Runs with PET-OMat-S in UPET 0.3.1 determine at which pressure the lattice parameter a of IrMoO6 (P4/mmm) comes to 3.69 Å, within 0.01 Å. Calculations can be run at 0, 5, 10 and 20 GPa only.

Starting at 0 GPa gives 3.80 Å. The current value is too high. It is known that pressure usually shortens the lattice parameters. The next setting is therefore 10 GPa, giving 3.74 Å. The last two runs, joined by a straight line, put the target at about 18.3 GPa. The run at 20 GPa, nearest available, gives 3.69 Å. That is close enough to the target, so the search stops here.